**On the biaxial strain in the (0001) plane required for a given volume per atom of Si3Ge3N8 (P-6)**

The aim was a volume per atom of 11.07 Å³ for Si3Ge3N8 (P-6), to within 0.03 Å³, by adjusting the biaxial strain in the (0001) plane. The calculations used PET-OMat-S in UPET 0.3.1. Runs are possible at -3, -2, -1 and 0 % and at no other settings.

At -1 %, the calculation gives 11.43 Å³. Because stretching a crystal usually gives it more volume, and the current value is too high, the appropriate next step is -2 %. The run there gives 11.25 Å³. A straight line through the last two runs reaches the target at about -3.0 %. The nearest available setting is -3 %, which gave 11.07 Å³. The result is within the tolerance, which ends the search after three runs.